Picking a crystal with a set effective electron mass from crystals that contain oxygen

Among 11 crystals that contain oxygen, we look for one with an effective electron mass of 0.46 mₑ, within 0.05 mₑ, calculating each candidate separately with PBE in SIESTA 5.4.2.

The table lists the band gap of each candidate, taken from earlier calculations.

| candidate | structure | band gap (eV) |
|---|---|---|
| Zn3CdO4 | Amm2 | 0.487 |
| HgSiO3 | C2/m | 0.464 |
| CaSc2CO2 | I4/mmm | 0.645 |
| Mg2TiSnO6 | R3 | 2.851 |
| BaCaZr2O6 | I-42m | 3.602 |
| HfO2 | Pca2_1 | 4.263 |
| SrZrAl2O6 | I-42m | 2.814 |
| In2Ge2O7 | Fd-3m | 0.739 |
| TaCd2BiO6 | R-3 | 2.009 |
| Ca2TiSnO6 | I4/m | 2.791 |
| BaCO3 | R3m | 4.460 |

Earlier results indicate that, for crystals that contain oxygen, the effective electron mass is mostly larger where the band gap is larger. The choice of candidates follows this pattern.

First in line is BaCO3, with a calculated value of 0.88 mₑ. The result lies above the target. The next candidate therefore has a smaller band gap: BaCaZr2O6, at 3.602 eV, which gives 0.99 mₑ. Contrary to the rule of thumb, BaCaZr2O6 took the value further from the target. The band gap is clearly not all that counts, and the search continues. Since the value is too high, we turn to TaCd2BiO6, with a smaller band gap of 2.009 eV. The result is 0.43 mₑ. That matches the target of 0.46 mₑ, so this is the crystal that was sought.